Here we look for a crystal with a formation energy of -2.423 eV/atom, within 0.100 eV/atom, among 10 crystals of space group Pmm2. One candidate at a time is calculated with SevenNet-0 using SevenNet 0.13.0. Before we start, let's look at the mean nearest-neighbour distance of each candidate, as found in earlier calculations.

| candidate | mean nearest-neighbour distance (Å) |
|---|---|
| Hf3NbO8 | 2.05 |
| ZrHf2SnO8 | 2.07 |
| SrTiSeO2 | 2.20 |
| AlGaSbP | 2.47 |
| Ca2TiNbO6 | 2.05 |
| KLiTa2O6 | 2.04 |
| Pb2SeS | 3.00 |
| Sr2SnPbO6 | 2.20 |
| Hf3SnO8 | 2.05 |
| MnFe2Ni2Pt3 | 2.54 |

Earlier results for crystals of space group Pmm2 show that those with a larger mean nearest-neighbour distance mostly have a higher formation energy. We can use this to guide the choice.

As a first try, AlGaSbP gives -0.294 eV/atom. That is too high, so next is a crystal with a smaller mean nearest-neighbour distance: KLiTa2O6, at 2.04 Å. It gives -2.692 eV/atom. From the last two results, a linear estimate points to a mean nearest-neighbour distance of roughly 2.09 Å. We try ZrHf2SnO8, whose mean nearest-neighbour distance of 2.07 Å is nearest, and obtain -2.982 eV/atom. The result for ZrHf2SnO8 moved away from the target, against the rule of thumb. So mean nearest-neighbour distance is not all that counts, and the search continues. Because the result is too low, we choose SrTiSeO2, whose mean nearest-neighbour distance of 2.20 Å is larger. Its result is -2.427 eV/atom. With -2.427 eV/atom, SrTiSeO2 meets the target of -2.423 eV/atom. The search took four runs.